Target: a lattice parameter c of 8.369 Å for Zr2TiSe5S (Cm), within 0.010 Å, to be reached by adjusting the pressure. Runs use PBE+D3(BJ) in VASP. Possible settings: 0, 1, 2 and 4 GPa only.

The first run, at 0 GPa, gives 8.632 Å. Pressure usually shortens the lattice parameters. With the current value too high, that points to 1 GPa, which gives 8.546 Å. A linear estimate from the last two runs points to about 3.1 GPa. The closest available setting, 4 GPa, gives 8.371 Å. Target reached within the tolerance after three runs, so no further runs are needed.

Runs described so far, listed in the order made:

```
pressure (GPa),c (Å)
0,8.632
1,8.546
4,8.371
```